## Candidate search for a specified density of states near the Fermi level among crystals of space group P4/mmm that contain bismuth

Among 13 crystals of space group P4/mmm that contain bismuth, a crystal with a density of states near the Fermi level of 0.35 states/eV per atom, within 0.01 states/eV per atom, was sought. Candidates were calculated one after another using PBE in FLEUR. The geometries had been relaxed with a different method, PBEsol, prior to these calculations. The table below gives the known mean atomic mass of each candidate.

| candidate | mean atomic mass (u) |
|---|---|
| NaYBi6 | 170.7 |
| CuPbBi2 | 172.2 |
| InTlBi2 | 184.3 |
| BiSb | 165.4 |
| NaBi | 116.0 |
| AlBiN2 | 66.0 |
| HgPbBi2 | 206.4 |
| RbBi | 147.2 |
| AuBi3 | 206.0 |
| MgPbBi2 | 162.4 |
| Sr2TiBiO6 | 52.8 |
| Sc6GaBiC2 | 57.2 |
| GaTlBi2 | 173.0 |

Among crystals of space group P4/mmm that contain bismuth, a higher mean atomic mass had mostly gone with a higher density of states near the Fermi level in earlier results, and the choice was guided by this. Sr2TiBiO6 was calculated first and gave 0.09 states/eV per atom. To bring the value up toward the target, MgPbBi2 was taken next for its higher mean atomic mass of 162.4 u. The result was 0.50 states/eV per atom. A straight line through the last two results gave about 122.3 u for the mean atomic mass at the target. The candidate left closest to this was NaBi, at 116.0 u, and it gave 0.35 states/eV per atom. Its result lay close enough to the target of 0.35 states/eV per atom, so this was the crystal that was looked for.